# Sc2O3 (R-3c): lattice parameter c against share of Sc replaced by Ga

Aim: find the share of Sc replaced by Ga at which Sc2O3 (R-3c) has a lattice parameter c of 13.8840 Å (tolerance 0.0400 Å). Method: PBEsol, run in GPAW 26.7.0. Calculations are limited to the settings 0, 25, 50, 75 and 100 %.

Began at 0 % and got 14.1282 Å. An end setting was used first and its value is too high. Only one side is left to search, and 25 % comes next, with 13.9960 Å. From a linear estimate the target lies at about 46 %. The run at 50 %, as near as is available, gives 13.7916 Å. The target of 13.8840 Å lies between the results of the neighbouring settings 25 % and 50 %. Both fall outside tolerance, so the search stops here. 50 % is the nearer, at 13.7916 Å. A straight line between them meets the target at roughly 39 %.